Target density of states near the Fermi level search across crystals that contain lanthanum

Goal: find which of 9 crystals that contain lanthanum has a density of states near the Fermi level of 1.060 states/eV per atom, within 0.008 states/eV per atom. We calculate the density of states near the Fermi level one candidate at a time with PW91 in GPAW.

For each candidate, the mean nearest-neighbour distance is already known from earlier calculations. The table collects these values.

```
candidate         mean nearest-neighbour distance (Å)
LaSe (rock salt)                                3.052
LaH2 (fluorite)                                 2.448
LaTe (rock salt)                                3.240
LaSi2 (P6/mmm)                                  2.680
LaZn (CsCl type)                                3.254
LaGa2 (P6/mmm)                                  2.790
LaS (rock salt)                                 2.941
LaPb2 (P6/mmm)                                  3.345
LaCu2 (P6/mmm)                                  2.725
```

For crystals that contain lanthanum, earlier results link a larger mean nearest-neighbour distance to a higher density of states near the Fermi level in most cases. That guides which candidate comes next. We start with LaGa2 and get 0.540 states/eV per atom. Since the value is too low, we try LaZn, which has a larger mean nearest-neighbour distance (3.254 Å). Result: 1.064 states/eV per atom. This is the crystal we want, and the search ends.